Which pressure brings the elastic constant C12 of ZnO (zinc blende) to 180.6 GPa? We accept results within 4.0 GPa. Each run is done with Quantum ESPRESSO 7.5 at the PBEsol level. Only the settings 0, 5, 10 and 15 GPa are available for runs.

Run 1 is at 5 GPa and gives 158.5 GPa. This is too low. One run does not show which way to go, so we try 15 GPa next. It gives 205.0 GPa.

Drawing a straight line through the last two results gives about 9.8 GPa. The next run is at 10 GPa, the nearest option. The result is 182.1 GPa. This matches 180.6 GPa within the tolerance. No further runs are needed.